This search goes through 10 crystals of space group I4/mmm that contain palladium to find a volume per atom of 11.890 Å³, within 0.200 Å³. One candidate is calculated at a time, using PET-OMat-S in UPET.

The table below gives the mean atomic mass of each candidate, known in advance.

| candidate | mean atomic mass (u) |
|---|---|
| InPd3 | 108.5 |
| LaPd2As2 | 100.3 |
| In8CoCuPd2 | 104.5 |
| AuPd3 | 129.1 |
| NiPd2Si6 | 48.9 |
| CuPd3 | 95.7 |
| Zr2Pd | 96.3 |
| Ni3Pd | 70.6 |
| AgPd3 | 106.8 |
| Fe2NiPd5 | 87.8 |

The search relies on a trend seen in earlier results for crystals of space group I4/mmm that contain palladium. Those with a higher mean atomic mass mostly have a larger volume per atom.

The search starts with InPd3, which gives 16.448 Å³. The result is above the target. A crystal with a lower mean atomic mass is next, Ni3Pd at 70.6 u, and it gives 12.003 Å³. That matches the target of 11.890 Å³, so this is the crystal sought. The search stops here.